The question here: at what biaxial strain in the (0001) plane does the volume per atom of WMo3Se4S4 (P3m1) reach 19.246 Å³, within 0.060 Å³? We answer it with r2SCAN+D3(BJ) calculations in VASP 6.6.1. Keep in mind that the runs are limited to -2, -1, 0, +1 and +2 %.

Starting at 0 %, we obtain 19.136 Å³.

So far the result is too low. We know that stretching a crystal usually gives it more volume. That points us to +1 %, and this run gives 19.445 Å³.

The results for the neighbouring settings 0 % and +1 % bracket 19.246 Å³, but both fall outside the tolerance. The nearest is 0 %, at 19.136 Å³. If we interpolate in a straight line, the target sits at about +0.4 %.